**A search over the biaxial strain in the (001) plane for a wanted volume per atom of MoB4 (Immm)**

The question here is which biaxial strain in the (001) plane gives MoB4 (Immm) a volume per atom of 8.69 Å³, to within 0.02 Å³. Calculations with PET-MAD-S 1.6, run in UPET, are used to answer it. We can perform runs at -1, 0, +1 and +2 %, but at no other settings.

The first run, at 0 %, gives 8.39 Å³.

Because stretching a crystal usually gives it more volume, a result that is too low tells us which side to search next. The protocol takes +2 % and obtains 8.70 Å³.

The deviation from the target is now within the tolerance. The search therefore ends after two runs.

For reference, interpolating between the runs gives about +1.94 % as the setting for exactly 8.69 Å³.